The question was at which pressure the volume per atom of ScNbO4 (P-4m2) reached 9.558 Å³, within 0.040 Å³. It was answered with PET-OMAD-S calculations in UPET 0.3.1. Runs were available for 0, 5, 10, 15 and 20 GPa, and only for these.

The search began at 10 GPa, which gave 9.923 Å³. 15 GPa was run next and gave 9.719 Å³. It lay on the side indicated by physics, since pressure lowers the volume per atom and the value so far had been too high. Taking a straight line through the previous two runs, the target lay at about 18.9 GPa. 20 GPa was the nearest setting available and gave 9.537 Å³. The result lay within the tolerance of the target, so no further runs were made.